Calculations with PBE in GPAW 26.7.0 search 10 crystals of three elements for a minimum direct gap of 2.77 eV, within 0.10 eV. One candidate is calculated at a time.

Earlier calculations provide the mean nearest-neighbour distance of all candidates. They are collected in the table below.

```
candidate                   mean nearest-neighbour distance (Å)
NaCuCl2 (P4/mmm)                                           2.68
TiGeO4 (Pnc2)                                              1.89
Zr2GeO6 (C222)                                             1.85
ScB3N4 (P-43m)                                             1.70
Si3Sn2C5 (Cm)                                              1.95
TiSi2O6 (C222)                                             1.66
HfSnO4 (R-3m)                                              2.20
Pb3Te2Se (P-3m1)                                           3.20
CsSnCl3 (cubic perovskite)                                 3.05
ZnSiN2 (R-3m)                                              2.00
```

Earlier results for crystals of three elements show that those with a larger mean nearest-neighbour distance mostly have a smaller minimum direct gap. This trend guided the choice of candidates.

The search begins with ScB3N4, which gives 3.54 eV. This exceeds the target. ZnSiN2 is chosen next, since its mean nearest-neighbour distance of 2.00 Å is larger. The result is 2.70 eV. This crystal is the one sought. The search needed two runs in total.